The question addressed here was at which share of In replaced by Ga the longitudinal speed of sound of InP (zinc blende) would equal 4.69 km/s to within 0.07 km/s. It was answered with PBE calculations in VASP 6.6.1. The grid of settings comprised 0, 25, 50, 75 and 100 % only.

Starting at 75 %, we obtained 5.58 km/s. As the first result lay above the target and its dependence on the setting was not yet known, the next run was made at 100 %. This gave 6.07 km/s. According to a linear estimate based on the last two runs, the target lay at about 30 %. The next run was therefore made at 25 %, giving 4.95 km/s. A straight line through the last two runs reached the target at about 8 %. The nearest available setting was 0 %, which gave 4.71 km/s. This lay close enough to the target of 4.69 km/s, and the search stopped after four runs.